# Choosing pressure to set the lattice parameter c of BaSrZr2O6 (P4/mmm)

At which pressure does the lattice parameter c of BaSrZr2O6 (P4/mmm) reach 4.109 Å, within 0.002 Å? I answer this with PBEsol calculations in Quantum ESPRESSO. Runs are available at 0, 1.5, 3, 4.5 and 6 GPa and at no other settings.

I start at 0 GPa and obtain 4.156 Å. So far the result is too high. Because pressure usually shortens the lattice parameters, the next run used 1.5 GPa. It gives 4.144 Å. Drawing a straight line through the last two results puts the target near 5.9 GPa. At 6 GPa, the nearest setting, I obtain 4.109 Å. That is within the tolerance, so the search ends here.

The table below lists every run described above, in the order I made them.

| pressure (GPa) | c (Å) |
|---|---|
| 0 | 4.156 |
| 1.5 | 4.144 |
| 6 | 4.109 |